The task is to find, among 10 films with (111) faces, a crystal whose surface energy is 0.876 J/m² within 0.030 J/m². Each candidate is computed in turn with EAM in LAMMPS 22 Jul 2025.

From earlier calculations we already have the mean nearest-neighbour distance for every candidate:

| candidate | crystal structure | film | mean nearest-neighbour distance (Å) |
|---|---|---|---|
| FeNi3(111) | Cu3Au type | 6.1 Å | 2.49 |
| Co3Au(111) | Cu3Au type | 8.4 Å | 2.55 |
| FePd3(111) | Cu3Au type | 4.5 Å | 2.64 |
| AlCu3(111) | Cu3Au type | 4.3 Å | 2.52 |
| TiAg3(111) | Cu3Au type | 4.7 Å | 2.79 |
| Au3Pd(111) | Cu3Au type | 7.1 Å | 2.78 |
| Al(111) | fcc | 4.7 Å | 2.86 |
| Al2Cu(111) | antifluorite | 6.6 Å | 2.44 |
| Ag3Au(111) | Cu3Au type | 9.6 Å | 2.81 |
| Co3Ag(111) | Cu3Au type | 4.3 Å | 2.48 |

Among films with (111) faces, earlier results show that the surface energy is mostly lower where the mean nearest-neighbour distance is larger. This rule guides the search. To start, we take Ag3Au(111), which gives 0.935 J/m². To bring the result down, the search picks a crystal with a larger mean nearest-neighbour distance: Al(111) (2.86 Å). It gives 0.888 J/m². That result matches the target of 0.876 J/m², and the search stops after two runs.